The question is this. At what biaxial strain in the (010) plane does the mean nearest-neighbour distance of Mn5Ir2Mo (Amm2) reach 2.4751 Å, within 0.0005 Å? We answer it with PBEsol calculations in GPAW 26.7.0. Only a fixed set of settings is allowed: -1.6, -0.8, 0, +0.8 and +1.6 %.

Run one, at +0.8 %, returns 2.4739 Å. The result so far is too low. Physics gives a guide here: stretching a crystal usually moves its atoms apart. Following it, we choose +1.6 % and obtain 2.4751 Å. This is within the tolerance, so the search ends.